### Which of the point defects in crystals that contain antimony has the wanted defect formation energy

The task: among 9 point defects in crystals that contain antimony, find one with a defect formation energy of 4.1 eV, give or take 0.1 eV. Each candidate is calculated separately with PBEsol, using SIESTA. Here is the maximum shift of a host atom of each candidate, taken from earlier calculations.

```
candidate   crystal structure                                                   defect  max. shift of a host atom (Å)
SbP                         –                      Sb vacancy, sheet, cell of 31 atoms                          0.638
SrCuSb               P6_3/mmc                      Sb-on-Cu antisite, cell of 24 atoms                          0.321
In5SbP4                   I-4               In vacancy (next to 4 P), cell of 29 atoms                          0.263
Li3Sb              Cu3Au type               Li vacancy (site 1 of 2), cell of 31 atoms                          0.092
YNiSb            half-Heusler                      Ni-on-Sb antisite, cell of 24 atoms                          0.071
Sb2S3                       –  Sb-on-S antisite (1-fold site), sheet, cell of 30 atoms                          0.209
BiSbTe2Se                   –               Bi-on-Se antisite, sheet, cell of 20 atoms                          0.177
BiSbS3                     C2      S vacancy (next to 1 Bi and 1 Sb), cell of 29 atoms                          1.547
BiSbAs2O10                P-1                O vacancy (site 3 of 5), cell of 27 atoms                          0.366
```

To choose the next candidate, we use a trend from earlier results for point defects in crystals that contain antimony: where the maximum shift of a host atom is larger, the defect formation energy is mostly lower. Starting with the Sb vacancy in SbP, we get 0.9 eV. Being below the target, the result points to a smaller maximum shift of a host atom. For the Li vacancy in Li3Sb (maximum shift of a host atom 0.092 Å), the calculation gave 1.3 eV. This is too low, so a crystal with a smaller maximum shift of a host atom is chosen next: the Ni-on-Sb antisite in YNiSb, with a maximum shift of a host atom of 0.071 Å. It gives 4.1 eV. So this crystal is the one we were looking for.